A target shear modulus among crystals with the Heusler structure

Which of 9 crystals with the Heusler structure has a shear modulus of 31.46 GPa, within 3.00 GPa? The shear modulus is calculated with PET-OMat-S in UPET, one candidate at a time. The table lists the mean nearest-neighbour distance of each candidate, taken from earlier calculations.

```
candidate  mean nearest-neighbour distance (Å)
Eu2AlHg                                   3.34
LiAlAg2                                   2.74
Mn2FeCo                                   2.44
Li2GdIn                                   3.00
KLi2Sb                                    3.12
Ti2PtMo                                   2.72
KNa2Sb                                    3.38
Ni2CuSb                                   2.59
TiMn2Mo                                   2.58
```

For crystals with the Heusler structure, earlier results link a larger mean nearest-neighbour distance to a lower shear modulus in most cases, which helps pick the next candidate.

1. Ti2PtMo comes first. Its shear modulus is 81.59 GPa.
2. The last result is too high. A larger mean nearest-neighbour distance points to KLi2Sb (3.12 Å), which gives 12.32 GPa.
3. Linear estimate: a mean nearest-neighbour distance of about 3.01 Å. Nearest remaining candidate: Li2GdIn, at 3.00 Å. Result: 31.13 GPa.

That matches 31.46 GPa within the tolerance. The search stops after three runs.